Target: a net spin moment per atom of 0.85 μB, tolerance 0.08 μB, among 13 films that contain cobalt. The calculations use PBE in GPAW 26.7.0 and treat one candidate at a time. Each candidate already has a calculated density of states near the Fermi level. The values are these:

| candidate | crystal structure | film | DOS within 0.2 eV of the Fermi level (states/eV per atom) |
|---|---|---|---|
| CoSi(110) | CsCl type | 9.8 Å | 0.60 |
| Co3NiCu2(100) | C2/m | 4.1 Å | 1.32 |
| CoRhAs(010) | Pnma | 7.6 Å | 1.03 |
| TiMnCo2(110) | Heusler | 4.1 Å | 0.95 |
| CoNiCu(110) | I4mm | 5.3 Å | 1.20 |
| MgCoCu(0001) | – | 13 Å, Mg at the surface | 0.71 |
| BaCoNiAs2(100) | I-4m2 | 8.1 Å | 0.70 |
| FeCo(11-20) | R-3m | 8.9 Å | 1.20 |
| ZrTiCoSi2(100) | I-4m2 | 7.6 Å | 0.73 |
| FeCo2(0001) | P-3m1 | 12.3 Å | 1.27 |
| MnCoSi(100) | Pnma | 8.6 Å | 0.60 |
| HfCoSi(110) | half-Heusler | 4.1 Å | 0.92 |
| FeCoN(100) | Pmn2_1 | 5.6 Å | 1.09 |

In films that contain cobalt, a higher density of states near the Fermi level usually comes with a larger net spin moment per atom, according to earlier results. The search relies on this.

The first candidate is CoSi(110), with a net spin moment per atom of 0.22 μB.

The result falls short of the target. We move to a higher density of states near the Fermi level and pick HfCoSi(110) (0.92 states/eV per atom), which gives 0.00 μB.

The rule of thumb fails for HfCoSi(110), whose result lies further from the target. Other factors than the density of states near the Fermi level matter too. Since the value is too low, we choose CoNiCu(110), whose density of states near the Fermi level is higher at 1.20 states/eV per atom. Its result is 0.82 μB.

That is within the tolerance, so this crystal is the one sought. The search stops here.